## Screening crystals of space group P-6m2 for a target shear modulus

Using UPET 0.3.1 with PET-OMat-S, I went through 13 crystals of space group P-6m2 one at a time to find one with a shear modulus of 20 GPa, within 3 GPa. The table lists the volume per atom of each candidate, known from previous calculations.

| candidate | volume per atom (Å³) |
|---|---|
| Y2MgS4 | 28.32 |
| Sr2AgPtAs2 | 24.93 |
| BaAl9FeNi | 18.22 |
| Mn4SbAs3 | 17.22 |
| MgCo6Si2Ge4 | 12.77 |
| W3Mo2N5 | 10.30 |
| Ru3MoSi4 | 13.77 |
| ScTiInC | 16.81 |
| Ni2SbAs | 16.05 |
| Al9CdCoMo | 16.75 |
| Si3GePb2 | 27.79 |
| TaMn6Al3As3 | 14.01 |
| Mg2PCl | 22.95 |

The choice leans on earlier results for crystals of space group P-6m2, where a larger volume per atom has mostly meant a lower shear modulus.

1. The first run is for Ru3MoSi4: 98 GPa.
2. Too high. Going to a larger volume per atom, I picked Sr2AgPtAs2 (24.93 Å³), which gives 27 GPa.
3. A straight line through the last two results puts the target at a volume per atom of about 26.03 Å³. Among the remaining candidates, Si3GePb2 comes nearest, at 27.79 Å³. It gives 21 GPa.

This crystal fits the target of 20 GPa. The search ends here.